### Locating a wanted mean nearest-neighbour distance among crystals of space group Imm2

To find a mean nearest-neighbour distance of 2.71 Å, within 0.02 Å, among 10 crystals of space group Imm2, we evaluate the candidates one at a time with PBEsol in GPAW. The known mean atomic mass of the candidates is collected in the following table.

```json
[
  {"candidate": "Sc2GeTeSeS2", "mean atomic mass (u)": 61.9},
  {"candidate": "Mg2Cd3SeS4", "mean atomic mass (u)": 59.3},
  {"candidate": "AlIn2N3", "mean atomic mass (u)": 49.8},
  {"candidate": "TiTaWC3", "mean atomic mass (u)": 74.8},
  {"candidate": "GeBi2Te2S2", "mean atomic mass (u)": 115.7},
  {"candidate": "Si2Ge3Sn", "mean atomic mass (u)": 65.5},
  {"candidate": "Si2Ge3C", "mean atomic mass (u)": 47.7},
  {"candidate": "CsRbPdBrCl5", "mean atomic mass (u)": 64.7},
  {"candidate": "TaNbBi2", "mean atomic mass (u)": 173.0},
  {"candidate": "Al5GaIn2As8", "mean atomic mass (u)": 64.6}
]
```

The search draws on a trend among crystals of space group Imm2: in earlier results, those with a higher mean atomic mass mostly show a larger mean nearest-neighbour distance.

1. First in line is AlIn2N3, with a calculated mean nearest-neighbour distance of 1.98 Å.
2. The value lies below the target, and TaNbBi2, with a higher mean atomic mass of 173.0 u, comes next. The calculation yields 2.85 Å.
3. Too high, so we pick a crystal with a lower mean atomic mass. The choice is GeBi2Te2S2, at 115.7 u, which gives 2.66 Å.

The search finds no crystal that meets the target. Its rule and the data collected so far limit the mean atomic mass of the wanted crystal to the range from 115.7 u to 173.0 u, but the list of untried candidates contains none in that range. GeBi2Te2S2 gives the nearest value, 2.66 Å.